At which biaxial strain in the (001) plane does the maximum atomic spin moment of AlFe2Mo (I4/mmm) come to 1.015 μB, within 0.040 μB? We answer this with calculations using PBE in VASP. Calculations were possible only at -4.5, -3, -1.5 and 0 %.

We start at 0 %, which gives 1.227 μB.
Because the starting setting was already at the edge of the range, a result that is too high leaves the search with only one direction to move in. Trying -3 % next gives 1.042 μB.
That is close enough to the target of 1.015 μB, and the search stops after two runs.